Target band gap in crystals that contain aluminium

The aim is to find which of 9 crystals that contain aluminium has a band gap of 1.66 eV, within 0.10 eV. The band gap is calculated for one candidate at a time with revTPSS in VASP. The calculations use geometries relaxed earlier with PBEsol. The mean atomic mass is already known for every candidate and is listed below.

```
candidate   structure  mean atomic mass (u)
Al3Ga2AsP4        R3m                  41.9
Na3AlP2          Ibam                  26.3
SrTiAl2O6      P4/mmm                  28.5
AlW2Mo3            Pm                 113.8
ScAl3Ga2N6         Cm                  29.1
Ti4AlN3      P6_3/mmc                  32.6
Al2GaP3          P3m1                  36.1
Sc2AlGaO6          R3                  28.3
Al4SbAs2P         R3m                  51.3
```

The candidates are crystals that contain aluminium. For such crystals that contain aluminium, earlier results link a higher mean atomic mass with a smaller band gap in most cases. The choice relies on this link.

The first calculation, for SrTiAl2O6, yields a band gap of 0.40 eV.

The result is too low, so the next candidate has a lower mean atomic mass: Na3AlP2, at 26.3 u. It gives 1.61 eV.

This crystal is the one that was looked for, and the search ends here.